Which of 11 crystals of four elements has an elastic constant C13 of 35.40 GPa, within 8.00 GPa? We calculate the elastic constant C13 for one candidate at a time, with SevenNet-l3i5 in SevenNet 0.13.0.

Earlier calculations give the volume per atom of each candidate. The table lists them.

```json
[
  {"candidate": "HfAl2PbO6 (P-3m1)", "volume per atom (Å³)": 12.5},
  {"candidate": "HfTiNiSi2 (I-4m2)", "volume per atom (Å³)": 15.1},
  {"candidate": "CoRuSi2Sb2 (R3m)", "volume per atom (Å³)": 17.3},
  {"candidate": "TaNbVN3 (P3m1)", "volume per atom (Å³)": 10.1},
  {"candidate": "Ni3PtSiSn (P3m1)", "volume per atom (Å³)": 13.7},
  {"candidate": "Mg2ZnCdSe4 (P4/mmm)", "volume per atom (Å³)": 21.4},
  {"candidate": "ZrTi2Nb3N6 (P3m1)", "volume per atom (Å³)": 10.8},
  {"candidate": "GaHgSbTe (R3m)", "volume per atom (Å³)": 33.2},
  {"candidate": "ScInCdO4 (R3m)", "volume per atom (Å³)": 14.2},
  {"candidate": "MnFeNi3Pt3 (P4mm)", "volume per atom (Å³)": 13.2},
  {"candidate": "ZrVWC2 (R3m)", "volume per atom (Å³)": 12.5}
]
```

Earlier results for crystals of four elements show that those with a larger volume per atom mostly have a lower elastic constant C13. We use this to guide the choice.

The search begins with MnFeNi3Pt3, at an elastic constant C13 of 229.74 GPa. Above the target. Next comes GaHgSbTe, with a larger volume per atom of 33.2 Å³. It gives 18.57 GPa. Below the target. Next comes Mg2ZnCdSe4, with a smaller volume per atom of 21.4 Å³. It gives 45.69 GPa. Compare the remaining candidates with the range from 21.4 Å³ to 33.2 Å³. The results so far and the search rule put the wanted volume per atom inside this range. No untried candidate lies inside it. The search therefore ends without a result. Of the crystals computed, Mg2ZnCdSe4 gives the closest value, 45.69 GPa.